We calculate the elastic constant C33 of 12 crystals of space group P4/mmm one by one with PBEsol in CP2K 2026.2 until one lands within 10.0 GPa of 170.8 GPa.

We already know the formation energy of each candidate from earlier calculations, listed here.

```
candidate  formation energy (eV/atom)
FeNiSi4                       −0.4213
CaTaNO2                       −2.4907
TaCo2Ir                       −0.3871
ScAlN2                        −1.6257
CuPd2Sn                       −0.2617
Sr2TiPbO6                     −2.3796
TiAl                          −0.4098
Ba2NbGaO6                     −2.7171
Al2NiRu                       −0.6611
AuPd2Sn                       −0.2812
HfZn2Ge                       −0.3585
ScAlP2                        −0.8959
```

Earlier results for crystals of space group P4/mmm show that a higher formation energy mostly goes with a lower elastic constant C33. This guides the choice of the next candidate. The first candidate is HfZn2Ge, with an elastic constant C33 of 145.6 GPa. The result falls short of the target. We move to a lower formation energy and take Al2NiRu (−0.6611 eV/atom), which yields 329.1 GPa. From the last two results, a linear estimate gives a formation energy of about −0.4001 eV/atom. The closest candidate left is TiAl (−0.4098 eV/atom), which gives 170.4 GPa. This crystal meets the target of 170.8 GPa, so the search ends after three runs.